## Locating a wanted minimum direct gap among crystals that contain gallium

The aim is to identify, among 12 crystals that contain gallium, one with a minimum direct gap of 3.361 eV within 0.100 eV, and to this end the candidates are calculated one at a time with LDA in Quantum ESPRESSO 7.5. The calculations start from crystal structures that had already been relaxed with PBEsol.

Already known for each candidate is the mean atomic mass, which the following table lists.

```
candidate    structure  mean atomic mass (u)
GaInO3        P6_3/mmc                 46.51
AlGaIn2N4          R3m                 47.80
Y2Sc2GaN5          R3m                 40.75
AlGa2N3           Immm                 34.74
ScGaSi2O7           C2                 25.71
Al2GaInO6           R3                 33.45
ScGaN2            R-3m                 35.67
Al2Ga2InSb5       Imm2                 91.70
Ga3AlN4          P-43m                 36.52
Al4GaP5            R3m                 33.25
ScAl2GaN4          I-4                 28.08
GaIn3O6             R3                 51.02
```

Previous results for crystals that contain gallium suggest an opposing trend: where the mean atomic mass is higher, the minimum direct gap is mostly smaller, and the search draws on this. Starting with AlGaIn2N4, the calculation gives a minimum direct gap of 0.398 eV. Since this is too low, a crystal with a lower mean atomic mass is taken next: ScAl2GaN4, with a mean atomic mass of 28.08 u, which gives 3.331 eV. This is accordingly the crystal that the search set out to find.